The question here is at which strain along [111] under uniaxial stress the mean nearest-neighbour distance of Si3SnC4 (P-43m) reaches 1.9206 Å, within 0.0002 Å. Calculations with LDA in CP2K are used to answer it. Only the settings -1, -0.5, 0, +0.5 and +1 % can be used for the calculations.

We start at 0 %, which gives 1.9201 Å. So far the result is too low. It is known that stretching a crystal usually moves its atoms apart, and this points to +1 % as the next setting. That run gives 1.9219 Å. A linear estimate from the last two runs puts the target at about +0.28 %. We run the nearest available setting, +0.5 %, and get 1.9210 Å. No available setting meets the tolerance. The target of 1.9206 Å lies between the results for the neighbouring settings 0 % and +0.5 %, but neither result is close enough. The nearer one is +0.5 %, at 1.9210 Å. A straight line between the two results reaches 1.9206 Å at about +0.28 %.

For reference, all runs are collected in the following table in the order they were made.

\begin{tabular}{lr}
\hline
strain (\%) & mean nearest-neighbour distance (Å) \\
\hline
0 & 1.9201 \\
1 & 1.9219 \\
0.5 & 1.9210 \\
\hline
\end{tabular}